## Screening of crystals of two elements for a wanted effective electron mass

An effective electron mass of 0.25 mₑ, to within 0.03 mₑ, is the aim of a search among 9 crystals of two elements. Candidates are calculated one at a time with r2SCAN in GPAW. The crystal structures had been relaxed beforehand with PBE+D3(BJ). The table below lists the band gap of the candidates as known from earlier calculations.

```
candidate  structure  band gap (eV)
MoS2        P6_3/mmc          0.868
WSe2        P6_3/mmc          0.984
HgSe          P3_221          0.890
InTe             R3m          0.540
CuI             P3m1          2.048
HgS           P3_221          1.601
VBr2       CdI2 type          2.117
MoSe2       P6_3/mmc          0.838
VCl2       CdI2 type          2.193
```

The choice is guided by earlier results for crystals of two elements, in which those with a larger band gap mostly have a larger effective electron mass.

The first candidate is MoS2, for which an effective electron mass of 0.58 mₑ is obtained. The result exceeds the target, and a candidate with a smaller band gap is therefore chosen, namely InTe (0.540 eV). It yields 0.24 mₑ. The target is met by this crystal, so no further candidates are examined.